The goal is a crystal with a Debye temperature of 562.63 K, within 10.00 K. The candidates are 13 crystals that contain nitrogen. We compute them one after another with SevenNet-l3i5+D3(BJ) in SevenNet. The table gives the volume per atom of the candidates, taken from earlier calculations.

```
candidate        volume per atom (Å³)
ZnGeN2 (R3m)                    11.65
ScAl5N6 (R3)                    10.94
GaInN2 (P3m1)                   13.59
Sc4AlN5 (R-3m)                  10.61
Al2GaB3N6 (Cm)                   8.79
Si4GeSnN8 (Pm)                  11.71
Sc5Al3N8 (R-3m)                 10.05
Si5PbN8 (R-3m)                   9.44
InBN2 (P-4m2)                   10.11
YInN2 (C2/m)                    13.60
YSc4N5 (R-3m)                   11.82
YSc4N5 (C2/m)                   11.89
ScInN2 (C2/m)                   12.02
```

Earlier results for crystals that contain nitrogen show that a larger volume per atom mostly goes with a lower Debye temperature. This trend guides the choice of candidates.

The search begins with Al2GaB3N6. Its Debye temperature is 753.77 K. Since the value is above the target, we try Sc4AlN5, with a larger volume per atom of 10.61 Å³. This gives 815.61 K. Contrary to the trend, Sc4AlN5 takes us further from the target. This shows that the volume per atom does not decide everything. We continue. Since the value is above the target, we try GaInN2, with a larger volume per atom of 13.59 Å³. This gives 436.57 K. Since the value is below the target, we try ScInN2, with a smaller volume per atom of 12.02 Å³. This gives 567.22 K. The target, 562.63 K, is thus met by this crystal. In total the search took four runs.